**Finding a target elastic constant C13 among crystals of space group R-3m that contain platinum**

Which of these 11 crystals of space group R-3m that contain platinum has an elastic constant C13 of 155 GPa, to within 5 GPa? We find out by calculating candidates one after another with MACE-MPA-0 in MACE.

From earlier calculations, the candidates have the following values of formation energy:

```
candidate   formation energy (eV/atom)
ZnPtO2                           -0.94
CsPt2S3                          -0.71
Nb2FePt3                         -0.33
Zr2FePt3                         -0.74
Fe2Ni2Pt                         -0.01
CoPdPt2Si8                       -0.36
MnCoPt6                          -0.01
Ti2FePt3                         -0.52
NaPt2S3                          -0.62
PdPt3                            -0.02
FeNi2Pt2                         -0.05
```

Earlier results for crystals of space group R-3m that contain platinum show that a higher formation energy mostly goes with a higher elastic constant C13. We use that to guide the choice.

The first candidate is PdPt3, and its elastic constant C13 comes out at 171 GPa.

Too high. Next is FeNi2Pt2, whose formation energy is lower at -0.05 eV/atom, and it gives 158 GPa.

This is the crystal we were looking for, so the search stops after two runs.